### A crystal with a chosen Debye temperature among crystals that contain copper

Among 10 crystals that contain copper, the task is to find one with a Debye temperature of 407.85 K, within 5.00 K. Candidates were run with EAM in LAMMPS, one by one. Previous calculations already provide the volume per atom for all candidates. They are collected in the table.

```
candidate     structure  volume per atom (Å³)
Co2Ni2CuPd3        Pmm2                 12.74
FeCoNiCu           Pmm2                 11.42
Cu6Pt              R-3m                 12.13
Cu3AgPt              Cm                 13.31
CoNiCu2            Pmmm                 11.38
CoCu2Ag            P2/m                 13.31
FeCu3        Cu3Au type                 11.93
CoCu2            I4/mmm                 11.60
CuAg6Pt7           Amm2                 15.41
Fe2Co5Cu3          P3m1                 11.42
```

Earlier results for crystals that contain copper show that those with a larger volume per atom mostly have a lower Debye temperature. This guides the choice of the next candidate. First in line is CoCu2Ag. Its Debye temperature is 261.97 K. The result lies below the target. We therefore moved to a smaller volume per atom and tried CoNiCu2 (11.38 Å³), which gives 408.45 K. This crystal is the one we were looking for, so the search stops here.